The goal is the biaxial strain in the (0001) plane that brings the volume per atom of Zn5TeC2 (P-62m) to 16.5 Å³, within 0.1 Å³. We calculate with PBE in VASP 6.6.1. For this question, the data set offers runs at -3, -2, -1 and 0 % and nowhere else.

The search begins at 0 %, which gives 17.1 Å³. So far the result is too high. Because stretching a crystal usually gives it more volume, the next run uses −2 % and obtains 16.5 Å³. With this result inside the tolerance, the search is complete.